Search for ZnO (wurtzite): at what share of Zn replaced by Cd is the mean nearest-neighbour distance equal to 2.1159 Å, within 0.0100 Å? Each run is a SevenNet-0+D3(BJ) calculation in SevenNet. Runs are available only at 0, 33.3, 66.7, 83.3 and 100 %.

The first run is at 100 %. It gives 2.2083 Å. The first run used the setting at the end of the range, and its value was too high. Only settings on one side remain. The next run uses 66.7 % and gives 2.0610 Å.

By a straight line through the last two results, the target lies near 79 %. So the next run is at 83.3 %. It gives 2.1149 Å. This meets the target of 2.1159 Å. No further runs.